Adjusting biaxial strain in the (0001) plane to reach a target minimum direct gap for SiC (wurtzite)

To identify the biaxial strain in the (0001) plane giving a minimum direct gap of 3.907 eV (tolerance 0.010 eV) for SiC (wurtzite), we performed LDA calculations in ABINIT 10.8.3 at several settings. Runs are available at -1, -0.5, 0, +0.5 and +1 % and at no other settings.

The initial setting of +0.5 % results in 3.871 eV. The value is too low. A further run at 0 % was needed to determine the direction of the trend, and gives 3.938 eV. The search ends without a setting inside the tolerance. The results for 0 % and +0.5 %, which are neighbours in the list of available settings, bracket the target of 3.907 eV. The nearer result is that for 0 %, namely 3.938 eV, and a straight line between the two would meet the target at about +0.23 %.